For AlGaIn2As4 (R3m), the share of As replaced by Sb is changed until the lattice parameter c is 14.26 Å, within 0.05 Å. All runs are done with LDA in VASP. Only the values 0, 37.5, 62.5, 75 and 100 % can be sampled in the calculations.

We start at 0 %. The result is 13.71 Å. Run one used the outermost setting, and the value came out too low. The remaining settings are all on one side. The search moved to 37.5 %. This run gave 14.10 Å. The last two runs, joined by a straight line, point to about 53 %. At 62.5 %, the nearest available setting, the result is 14.36 Å. None of the available settings fits. The target of 14.26 Å lies between the results of the neighbouring settings 37.5 % and 62.5 %. Neither is close enough. The best is 62.5 %, which gives 14.36 Å. By a straight line, the target would be reached at about 53 %.